This entry searches 9 elemental crystals for one whose net spin moment per atom is 3.910 μB to within 0.300 μB. Candidates are calculated one after another with PBE, using VASP. Earlier calculations give the mean nearest-neighbour distance of each candidate, as listed in the table below.

| candidate | structure | mean nearest-neighbour distance (Å) |
|---|---|---|
| Gd | bcc | 3.50 |
| Mn | Fmmm | 2.43 |
| Sm | hcp | 3.77 |
| Co | Fmmm | 2.39 |
| Tm | hcp | 3.64 |
| Mn | I4/mmm | 2.51 |
| Co | Fd-3m | 2.43 |
| Fe | I4/mmm | 2.42 |
| Nd | bcc | 3.46 |

The choice is guided by earlier results for elemental crystals, in which the mean nearest-neighbour distance and the net spin moment per atom mostly rise together. The first candidate is Co (Fmmm), with a calculated net spin moment per atom of 0.000 μB. Since the result lies below the target, the next candidate should have a larger mean nearest-neighbour distance. The crystal Gd, with 3.50 Å, gives 7.645 μB. The value is too high, which points to a smaller mean nearest-neighbour distance. The next choice, Mn (I4/mmm) at 2.51 Å, yields 0.000 μB. That is too low, so a crystal with a larger mean nearest-neighbour distance is chosen next: Nd, whose mean nearest-neighbour distance is 3.46 Å. It gives 4.116 μB. The result lies within the allowed deviation from the target, and this crystal ends the search.